Lattice parameter a of Sb (Pm-3m) as a function of pressure

We want the pressure that brings the lattice parameter a of Sb (Pm-3m) to 3.104 Å. A deviation of up to 0.003 Å is accepted. The runs use LAK, in VASP. We can only run the calculations at 0, 1, 2 and 3 GPa.

A first calculation at 2 GPa gives 3.124 Å.

The current value is too high. It is known that pressure usually shortens the lattice parameters. This points towards 3 GPa, which gives 3.105 Å.

This meets the target of 3.104 Å. We stop here.